### On the minimum direct gap of crystals of three elements and the choice of a crystal with a set value

The question is which of 11 crystals of three elements has a minimum direct gap of 2.25 eV, within 0.10 eV. The minimum direct gap is calculated with LDA in Quantum ESPRESSO 7.5, one candidate at a time. The crystal structures used in these calculations had previously been relaxed with r2SCAN. The table below gives the known mean atomic mass of every candidate.

| candidate | mean atomic mass (u) |
|---|---|
| MgCdO2 (Pmmn) | 42 |
| ZnGe2O5 (P-1) | 36 |
| CdPbS2 (P3m1) | 96 |
| MgHgSe2 (I-42d) | 96 |
| InAgS2 (I-42d) | 72 |
| MgSc2O4 (I4/mmm) | 25 |
| ScTaO4 (I-4m2) | 48 |
| Hf3SnO8 (P-4m2) | 65 |
| B5Sb2P3 (R3m) | 39 |
| BaPdTe (I4_1md) | 124 |
| Al3Ga2As5 (R3m) | 60 |

Earlier results for crystals of three elements show that those with a higher mean atomic mass mostly have a smaller minimum direct gap, and this trend guided the choice. Starting with Al3Ga2As5, the calculation gives a minimum direct gap of 0.82 eV. Since the value falls short of the target, the next candidate is MgSc2O4, whose mean atomic mass is lower at 25 u. Its result is 2.98 eV. From the last two results, a linear estimate points to a mean atomic mass of about 37 u. Among the crystals not yet calculated, ZnGe2O5 lies nearest, at 36 u, and gives 2.23 eV. Its result meets the target of 2.25 eV within the tolerance, which identifies it as the crystal sought.